The aim was to find the thickness of a film with (11-20) faces at which the mean nearest-neighbour distance of MgTe (wurtzite) reached 2.745 Å, within 0.001 Å. This was determined by calculations with MACE-MPA-0+D3(BJ) in MACE. The calculations were restricted to 6.8, 11.4, 16 and 20.5 Å, and no other settings were available.

The initial setting was 11.4 Å, for which 2.748 Å was obtained. Being too high, the result called for a second run, since one run alone did not indicate the direction. At 20.5 Å, the value was 2.759 Å.

The direction of the last step was wrong. A run on the other side, at 6.8 Å, gave 2.745 Å. The value was within the tolerance, so the search concluded after three runs.

The following table records every run in the sequence in which it was carried out.

```
thickness (Å)	mean nearest-neighbour distance (Å)
11.4	2.748
20.5	2.759
6.8	2.745
```